This workflow searches 9 crystals that contain gallium for a band gap of 1.11 eV, accepting results within 0.10 eV. Each candidate is calculated in turn with HSEsol in VASP 6.6.1. These calculations start from structures that had already been relaxed with PBEsol. For all candidates, the mean atomic mass is available in advance:

```
candidate      structure  mean atomic mass (u)
GaAs2N3               Pm                  43.6
Al3GaBi4           P-43m                 123.3
Ga2In4As3P3           Cm                  76.4
AlGa3InAs5            C2                  72.6
GaAlN2            P4/mmm                  31.2
Y6ScGaN8            C2/m                  47.5
GaInS2            Pmn2_1                  62.2
AlGa3Sb4           P-43m                  90.4
ScAl4Ga2InO12         Pm                  30.0
```

The choice of candidate is guided by earlier results for crystals that contain gallium: in these, the mean atomic mass and band gap mostly move in opposite directions, so a higher mean atomic mass points to a smaller band gap. We begin with GaAlN2, which gives 2.40 eV. Too high. The next choice is GaInS2, whose mean atomic mass of 62.2 u is higher, and it yields 2.03 eV. Since the value is too high, AlGa3Sb4 is tried next because of its higher mean atomic mass of 90.4 u. Its result is 1.10 eV. That matches the target within the tolerance, and the search stops.